I want to find the strain along [0001] under uniaxial stress at which the transverse strain of Ga3InTe2Se2 (P3m1) reaches -0.092 %, within 0.020 %, using r2SCAN+D3(BJ)-ATM calculations in the unnamed code. For this, I am restricted to runs at -2, -1, +1 and +2 %.

First setting tried: -2 %. Result: 0.224 %. So far the result is too high. I know that a crystal that is stretched in one direction usually shrinks across it, so the next setting to try was +1 %. It gave -0.091 %. Close enough to -0.092 %. Search done.